This entry records a search for the thickness of a film with (001) faces at which MgO (rock salt) attains a band gap of 5.16 eV to within 0.01 eV, using HSE06@PBE in GPAW 26.7.0. Structural relaxation was done separately, with r2SCAN, prior to the calculations reported here. Calculations for this entry are available only at 4.2, 6.3, 8.4 and 10.5 Å.

The first run, at 6.3 Å, gives 5.06 eV. The value lies below the target. With only one point it is unclear in which direction to move, so the next run is at 10.5 Å. It gives 5.20 eV. Since the target falls between the values found at 6.3 Å and at 10.5 Å, 8.4 Å is tried next. It gives 5.16 eV. The value is close enough to the target of 5.16 eV, which ends the search after three runs.